The aim was to find the pressure at which the volume per atom of AlGa5Sb6 (P3m1) reached 27.595 Å³, within 0.100 Å³. This was done with r2SCAN calculations in VASP 6.6.1. The calculations were restricted to the settings 0, 1.5, 3, 4.5 and 6 GPa, and no other values were accessible.

The first value obtained, at 0 GPa, was 28.960 Å³.

At this stage the result was too high. It is known that pressure lowers the volume per atom, so the search moved to 1.5 GPa. There the value was 28.218 Å³.

A linear estimate from the last two runs put the target at about 2.8 GPa, so the next run was made at the nearest available setting, 3 GPa. It gave 27.566 Å³.

The result lay within the tolerance of the target, so the search for 27.595 Å³ was complete after three runs.

All runs described above are listed below in the order in which they were carried out.

```
pressure (GPa),volume per atom (Å³)
0,28.960
1.5,28.218
3,27.566
```